To find which of 13 crystals that contain hafnium reaches a density of 6.2 g/cm³ (within 0.3 g/cm³), I calculated candidates one after the other using PET-OMAD-S in UPET 0.3.1.

Here are the known values of the mean atomic mass for all the candidates.

| candidate | structure | mean atomic mass (u) |
|---|---|---|
| Hf4CN3 | R-3m | 96.00 |
| HfZnN2 | I4_1/amd | 67.97 |
| Hf2Ti3N5 | Immm | 57.06 |
| HfSi2SnO8 | P2 | 40.11 |
| HfTaNbC3 | Imm2 | 81.40 |
| ZrHfO4 | R-3m | 55.62 |
| HfNb3C4 | Pm-3m | 63.16 |
| HfNiSi4 | R-3m | 58.25 |
| HfWN2 | Cm | 97.59 |
| MgHfH3 | Cmcm | 41.16 |
| Hf4VC5 | R-3m | 82.50 |
| HfO2 | Pa-3 | 70.16 |
| Zr3Hf3RuN7 | I4mm | 72.02 |

To choose, I relied on what earlier results show for crystals that contain hafnium: where the mean atomic mass is higher, the density is mostly higher too.

Starting with HfO2, I got a density of 10.4 g/cm³. To bring the value down, I chose MgHfH3, with a lower mean atomic mass of 41.16 u, and it gave 6.9 g/cm³. That is too high, so the next candidate needed a lower mean atomic mass: HfSi2SnO8, with 40.11 u. It gave 6.1 g/cm³. That puts it within the tolerance, so I stopped the search with this crystal.